We have 12 films with (110) faces and want the one whose ionisation energy is 4.637 eV, give or take 0.050 eV. Each candidate is calculated separately with LDA in GPAW 26.7.0. Before these calculations, the structures had been relaxed with a different method, PBE. For each candidate, the band gap is known from earlier work. The table lists them.

```
candidate	crystal structure	film	band gap (eV)
Na2Te(110)	antifluorite	7.8 Å	1.728
GaAs(110)	–	10 Å, As at the surface	0.791
GaSb(110)	zinc blende	11.0 Å	0.357
ZnGeP2(110)	I-42d	7.8 Å	0.643
GaCuS2(110)	I-42d	3.8 Å	2.074
Pb5Se3S2(110)	C2/m	4.1 Å	0.625
PbS(110)	rock salt	12.7 Å	1.042
Al2B5N7(110)	–	9 Å, Al at the surface	0.236
HfSiO4(110)	I4_1/amd	4.7 Å	3.715
Ga2SbP(110)	–	9 Å, P at the surface	0.256
SiGe(110)	zinc blende	11.9 Å, H-capped	0.918
TlI(110)	rock salt	15.1 Å	2.257
```

A rule of thumb from earlier work on films with (110) faces: where the band gap is larger, the ionisation energy is mostly higher. This guides the choice here.

The calculation for ZnGeP2(110), the first candidate, gives 5.520 eV. The result is above the target, so I moved to a crystal with a smaller band gap, namely Al2B5N7(110) (0.236 eV). That gives 3.099 eV. A linear estimate from the last two results suggests a band gap of about 0.495 eV. Among those left, Pb5Se3S2(110) is closest with 0.625 eV. Its result is 4.630 eV. So this crystal is the one, found after three runs.